The task here is to find, among 8 crystals of space group P3_121, a crystal whose minimum optical phonon frequency is 123.4 cm⁻¹ within 4.0 cm⁻¹. Each candidate is calculated in turn with PBEsol in GPAW.

The table below gives the mean atomic mass of each candidate, which is known beforehand.

```
candidate  mean atomic mass (u)
HgTe                     164.09
S                         32.06
SiSe2                     62.01
Te                       127.60
SiS2                      30.74
CdTe                     120.00
SiO2                      20.03
SnO2                      50.24
```

We know from earlier results that, within crystals of space group P3_121, a higher mean atomic mass usually comes with a lower minimum optical phonon frequency, and we let this guide the choice.

Starting with SiSe2, we obtain a minimum optical phonon frequency of 32.1 cm⁻¹. Since the value is too low, we choose SiO2, which has a lower mean atomic mass of 20.03 u. The calculation yields 121.6 cm⁻¹. This is close enough to the target of 123.4 cm⁻¹, so this is the crystal we set out to find.